Biaxial strain in its plane and the ionisation energy of SnSeS (single layer)

Search log for SnSeS (single layer): which biaxial strain in its plane gives an ionisation energy of 6.30 eV, with a tolerance of 0.01 eV? Each point is a PBEsol calculation in Quantum ESPRESSO. Available settings for the runs: 0, +1, +2 and +3 %, and no others.

Run 1, at 0 %, comes out at 6.14 eV. With the starting run at the edge of the range and its value too low, all remaining candidates lie on one side. Result for +2 %: 6.31 eV. That is within tolerance, so the search stops here.